Here, 8 crystals of three elements are candidates for an elastic constant C33 of 68.2 GPa, with a tolerance of 9.0 GPa. Their elastic constants C33 are calculated singly with SevenNet-0, run in SevenNet, until one fits. Previous calculations have established the volume per atom of all the candidates, which are summarised in the table below.

| candidate | volume per atom (Å³) |
|---|---|
| InNiPd (P4/nmm) | 16.203 |
| Al3CoCu (P3m1) | 14.160 |
| BeGeN2 (I-42d) | 9.359 |
| Ca2Al3As3 (P4mm) | 21.225 |
| Mn2FeCo9 (P4/mmm) | 10.832 |
| Sr4BiSb (I4mm) | 39.134 |
| Ta3RuO8 (R-3) | 10.849 |
| LuAsS4 (I4_1/amd) | 24.596 |

For crystals of three elements, earlier work suggests a general tendency: where the volume per atom is larger, the elastic constant C33 is mostly lower. The search makes use of this.

Calculated first, Mn2FeCo9 has an elastic constant C33 of 181.2 GPa.

The last result lies above the target, which points to a crystal with a larger volume per atom. Ca2Al3As3, at 21.225 Å³, produces 72.0 GPa.

This crystal is therefore the one sought, and the search ends here.